### Matching a target band gap within crystals that contain arsenic

Calculations with r2SCAN in GPAW are used, one candidate at a time, to find which of 11 crystals that contain arsenic reaches a band gap of 0.60 eV, allowing 0.10 eV. Atomic positions and cells were taken from a prior relaxation with PBE. Already known for all of them, the mean atomic mass is shown in the following table.

| candidate | mean atomic mass (u) |
|---|---|
| Nb2AsPO10 (P-4m2) | 32.26 |
| Nb6AsP5 (Cm) | 65.60 |
| LiAsO2 (R-3m) | 28.46 |
| Al4SbAsP2 (Pmm2) | 45.82 |
| Ca4LiGaAs4 (Cm) | 53.67 |
| B3SbAsP (P3m1) | 43.35 |
| PbAs2O6 (P-31m) | 50.34 |
| GaInAsN (R3m) | 68.37 |
| Ga8Sb3As5 (Cm) | 81.10 |
| Al3As2P (Cmc2_1) | 43.63 |
| Si2As2O (Cmc2_1) | 44.40 |

Among crystals that contain arsenic, a higher mean atomic mass has generally gone together with a smaller band gap in earlier results, which helps to decide which candidate to try.

The search opens with Nb6AsP5, for which the result is 0.00 eV. Since the result lies below the target, the next candidate should have a lower mean atomic mass. The crystal Ca4LiGaAs4, with 53.67 u, gives 0.54 eV. The result lies within the allowed deviation from the target, and this crystal ends the search.